The problem is to find which of 9 sheets that contain tellurium has an interlayer binding energy of 0.4479 J/m², within 0.0100 J/m². The interlayer binding energy is calculated with r2SCAN+D3(BJ) in GPAW 26.7.0, for one candidate at a time. The layer spacing of each candidate is known from earlier calculations and is listed in the following table.

```
candidate                        form  layer spacing (Å)
GaInTeSe      turned 180°, Te over In               8.51
Ti2PTe2       turned 180°, Te over Te              10.29
MoTeS      parallel, Te over a hollow               6.57
WTeS               parallel, S over W               6.62
ScSbTe3          parallel, Te over Sb              10.43
Bi2Te2S          parallel, Te over Te              11.05
GaInTe2    parallel, Te over a hollow               8.74
HgPbTe2       turned 180°, Te over Te               9.44
HfTeSe        turned 180°, Se over Hf               6.59
```

Earlier results for sheets that contain tellurium show that those with a larger layer spacing mostly have a lower interlayer binding energy. This guides the choice of the next candidate.

1. The first candidate is HgPbTe2. Its interlayer binding energy comes out as 0.1449 J/m².
2. Too low a value calls for a smaller layer spacing. The next candidate is MoTeS, at 6.57 Å, and it yields 0.4532 J/m².

The value is within the tolerance of the target, and this crystal is the one sought.